# Memo: biaxial strain in the (100) plane needed to reach a target strain normal to the plane for TaNb5N6 (Pmm2)

The task is to locate the biaxial strain in the (100) plane at which TaNb5N6 (Pmm2) reaches a strain normal to the plane of -0.52 %, with a tolerance of 0.06 %. Calculations were done with PET-OMat-S in UPET. Runs are available only at -1, -0.5, +0.5 and +1 %.

The first run, at -0.5 %, gives 0.29 %. At this stage the value is too high. Given that a crystal that is stretched in a plane usually gets thinner across it, +0.5 % is the setting to try. It returns -0.28 %.

On a linear estimate the target lies at about +0.92 %. Running at the nearest available setting, +1 %, yields -0.55 %. Since this is within tolerance, the search ends after three runs.